Searching crystals that contain beryllium for a wanted formation energy

Which of 10 crystals that contain beryllium has a formation energy of −2.73 eV/atom, within 0.10 eV/atom? The formation energy is calculated with PBEsol in VASP 6.6.1, one candidate at a time. Known from earlier calculations, the mean nearest-neighbour distance of each candidate is given in the following table.

```
candidate   structure  mean nearest-neighbour distance (Å)
ZnBe2            C2/c                                 2.36
Be2Cd5S7          R3m                                 2.34
BeWO4           F-43m                                 1.64
BeTe        NiAs type                                 2.66
LiBe2BO3F2        R32                                 1.57
Be3HgSe2S2       P3m1                                 2.18
Be3CdTe3Se       Pmm2                                 2.38
BeCd2Te2S       I-4m2                                 2.51
BeCd2Te3         P3m1                                 2.62
Be2GeSnBi4        I-4                                 2.58
```

In earlier results for crystals that contain beryllium, crystals with a larger mean nearest-neighbour distance mostly show a higher formation energy. That is the rule used here to select candidates.

First, BeCd2Te2S is calculated, giving −0.41 eV/atom. That is too high, so the next candidate should have a smaller mean nearest-neighbour distance: LiBe2BO3F2, with 1.57 Å. It gives −2.76 eV/atom. The search among the candidates therefore ends with this crystal, whose result lies within the tolerance.